Search over biaxial strain in the (0001) plane for the wanted mean nearest-neighbour distance of MgZnSeS (P3m1)

The question for MgZnSeS (P3m1) is at which biaxial strain in the (0001) plane its mean nearest-neighbour distance reaches 2.4060 Å, within 0.0007 Å. We are answering it with PBEsol calculations in VASP. We can carry out the calculations at -1.5, -1, -0.5 and 0 %, and at no other settings.

First up is the run at 0 %, which gives 2.4192 Å. Our current value is too high, and stretching a crystal usually moves its atoms apart. That tells us which side to search, so the next setting was -0.5 %, giving 2.4146 Å.

A straight line through the last two runs reaches the target at about -1.43 %. The nearest setting we can use is -1.5 %, which gives 2.4056 Å. This is close enough to the target of 2.4060 Å, and we stop after three runs.